Which of 10 crystals of space group Pmm2 has a minimum direct gap of 2.90 eV, within 0.10 eV? We calculate the minimum direct gap for one candidate at a time with G0W0@PBE in VASP 6.6.1. Before these calculations, all structures were relaxed with PBEsol.

The mean atomic mass is already known for each candidate and is listed below.

```
candidate  mean atomic mass (u)
SrTi2PbO6                 48.65
BaTi2PbO6                 53.63
CaTi2PbO6                 43.90
WMoO6                     46.97
MgCdSeS                   61.94
Al5InP6                   36.30
Ga4SbAs2P                 72.68
GaInAsP                   72.61
Al4Sb3P                   63.02
ZrHfSO3                   58.30
```

Earlier work on crystals of space group Pmm2 suggests a helpful rule for them: where the mean atomic mass is higher, the minimum direct gap is mostly smaller. This guides the choice.

The first candidate is SrTi2PbO6, with a minimum direct gap of 3.94 eV.

With the result above the target, we try ZrHfSO3, whose mean atomic mass of 58.30 u is higher. Its result is 2.91 eV.

That does it. The calculation for ZrHfSO3 gives 2.91 eV, which meets the target after two runs.